Out of 9 crystals of space group P6/mmm, which one has an elastic constant C33 of 87.72 GPa (within 20.00 GPa)? To find out, we calculated the elastic constant C33 for the candidates one after the other, using r2SCAN in VASP.

Here are the volumes per atom of all the candidates, as found in earlier calculations.

| candidate | volume per atom (Å³) |
|---|---|
| TiNbB4 | 8.87 |
| ZrB2 | 10.29 |
| TiB2 | 8.54 |
| SrSn2 | 33.13 |
| HfB2 | 9.86 |
| VB2 | 7.77 |
| ThRu3B2 | 13.53 |
| CrB2 | 7.87 |
| MoB2 | 8.75 |

Earlier results for crystals of space group P6/mmm show that those with a larger volume per atom mostly have a lower elastic constant C33. We used this to guide which candidate to try.

1. The first candidate is ZrB2, and its elastic constant C33 comes out as 441.48 GPa.
2. The value is above the target, so we picked SrSn2, which has a larger volume per atom (33.13 Å³). Its result is 44.35 GPa.
3. The value is below the target, so we picked ThRu3B2, which has a smaller volume per atom (13.53 Å³). Its result is 403.61 GPa.

In the end the search came up empty. To hit 87.72 GPa, we would need a crystal whose volume per atom is between 13.53 Å³ and 33.13 Å³, going by the trend in our results and the rule we followed. There is no untried candidate in that range, so we stopped after three runs. The closest value we saw was 44.35 GPa, for SrSn2.